Tuning the in-plane stress of GaInSbP (Pmm2) by biaxial strain in the (100) plane

This search looks for the biaxial strain in the (100) plane at which GaInSbP (Pmm2) has an in-plane stress of 2.21 GPa, within 0.20 GPa. Each run uses SevenNet-l3i5+D3(BJ) in SevenNet. Runs are available only at -2.4, -1.2, +1.2 and +2.4 %.

At -2.4 %, the first run gives -2.29 GPa. The last result was too low. The next setting was chosen on the side indicated by a known effect. That effect is that more stretching needs more tensile stress. With -1.2 %, the value is -1.13 GPa. A straight line through the last two runs reaches the target at about +2.3 %. The nearest available setting is +2.4 %. It gives 2.10 GPa. The search finished after three runs. The last result is within the tolerance.

The table below lists all runs described above, in the order in which they were made.

| strain (%) | in-plane stress (GPa) |
|---|---|
| -2.4 | -2.29 |
| -1.2 | -1.13 |
| 2.4 | 2.10 |